### Screening crystals of four elements by maximum zone-centre phonon frequency without LO shift

This entry searches 9 crystals of four elements for one with a maximum zone-centre phonon frequency without LO shift of 317 cm⁻¹, allowing 20 cm⁻¹. I calculate candidates in turn with PBEsol, using VASP.

The volume per atom of each candidate is known from earlier calculations and is listed below.

<table>
<tr><th>candidate</th><th>structure</th><th>volume per atom (Å³)</th></tr>
<tr><td>BaNa4S2Cl2</td><td>P4/mmm</td><td>29.53</td></tr>
<tr><td>Al2In2BiP3</td><td>Pm</td><td>25.37</td></tr>
<tr><td>KScTi2O6</td><td>Pmm2</td><td>12.30</td></tr>
<tr><td>TiPbBi2O6</td><td>R3</td><td>14.89</td></tr>
<tr><td>Ta2PbBi2O9</td><td>I4/mmm</td><td>13.44</td></tr>
<tr><td>KAlSiO4</td><td>P6_3</td><td>14.50</td></tr>
<tr><td>Mg3CdSe3S</td><td>R3m</td><td>25.69</td></tr>
<tr><td>Ba2CaWO6</td><td>I4/m</td><td>14.60</td></tr>
<tr><td>Cs2LiBiCl6</td><td>P4/mmm</td><td>30.89</td></tr>
</table>

For crystals of four elements, earlier results suggest that a larger volume per atom mostly goes with a lower maximum zone-centre phonon frequency without LO shift, and the choice of candidates follows this.

1. The first candidate is TiPbBi2O6, and its maximum zone-centre phonon frequency without LO shift comes out as 604 cm⁻¹.
2. The result is above the target. I turn to a crystal with a larger volume per atom, Al2In2BiP3 (25.37 Å³), which gives 368 cm⁻¹.
3. The last two results, on a straight line, call for a volume per atom near 27.63 Å³. BaNa4S2Cl2 comes closest with 29.53 Å³ and gives 321 cm⁻¹.

That matches the target of 317 cm⁻¹, and the search stops after three runs.